Debye temperature of NaBr (rock salt) as a function of pressure

The aim is to find the pressure at which the Debye temperature of NaBr (rock salt) reaches 262.4 K, within 2.0 K. This is determined by calculations with PBEsol in Quantum ESPRESSO. Calculations are available only at the following settings: 0, 2, 4 and 6 GPa.

The first run, at 0 GPa, gives 214.8 K.

With the first run placed at the limit of the range and its value below the target, the choice of direction is fixed. The workflow proceeds to 4 GPa, for which the result is 249.5 K.

Fitting a straight line to the two most recent runs gives an estimate of about 5.5 GPa. The nearest setting that can be used is 6 GPa, where the result is 261.7 K.

This is sufficiently close to 262.4 K, and the search concludes at this point.